Question: at which pressure does the lattice parameter a of SrMnSn (P4/nmm) reach 4.6339 Å, within 0.0030 Å? Calculations with r2SCAN in VASP answer it. The calculations can be done at 0, 0.5, 1, 1.5 and 2 GPa and at no other setting.

First run: 0 GPa, giving 4.6824 Å. Because pressure usually shortens the lattice parameters and the current value is too high, the next setting to try is 1 GPa. This yields 4.6474 Å. From the last two runs, a straight line puts the target at about 1.39 GPa. At 1.5 GPa the value is 4.6326 Å. The tolerance is met. The search stops here.